At which biaxial strain in the (10-10) plane does the minimum direct gap of SiGe (P-6m2) reach 0.884 eV, within 0.007 eV? I answer this with G0W0@PBE calculations in VASP. Structures had been relaxed with PBE prior to these runs. The settings I can compute are limited to -1.5, -1, -0.5 and 0 %.

My first run is at 0 %. It gives 0.968 eV. My first run used the setting at one end of the range, and its result came out too high. That leaves only settings on one side, so I ran -0.5 % next, which gives 0.928 eV.

From a straight line through the last two points, the target lies at roughly -1.05 %. I use -1 % and get 0.880 eV. This result lies within the tolerance of the target, and I stop after three runs.

For reference, I give the full list of runs in the order in which they were carried out.

| strain (%) | minimum direct gap (eV) |
|---|---|
| 0 | 0.968 |
| -0.5 | 0.928 |
| -1 | 0.880 |